Here the goal is a minimum direct gap of 1.46 eV for WMoSe2S2 (single layer), to within 0.01 eV, by adjusting the strain along a shortest lattice vector under uniaxial stress. I did the calculations with PBE in VASP 6.6.1. I can only run the calculations at 0, +0.8, +1.6 and +3.2 %, so the answer has to come from one of those settings.

At 0 % the first calculation gives 1.48 eV. With the first run placed at one end of the range of settings and its result too high, all remaining candidates lie on a single side. Among them, +1.6 % comes next, and it gives 1.44 eV. Fitting a straight line to the last two points puts the target near +0.80 %, so I ran the closest available setting, +0.8 %, and got 1.46 eV. That is within the tolerance, so I stopped there.